Which share of Ti replaced by Hf brings the volume per atom of TiTe (WC type) to 21.7 Å³, within 0.1 Å³? Calculations with HSE06, done in the unnamed code, settle this. Runs are possible only at 0, 33.3, 50, 83.3 and 100 %.

First run at 100 %. Result: 23.2 Å³. The first run used a setting at one end of the range. Its value was too high. Only settings on one side remain. The next run uses 50 %. It gives 22.1 Å³. Drawing a straight line through the last two results points to about 32 %. The next run is at 33.3 %, the nearest possible. It gives 21.7 Å³. The result is close enough to the target. No further run is needed.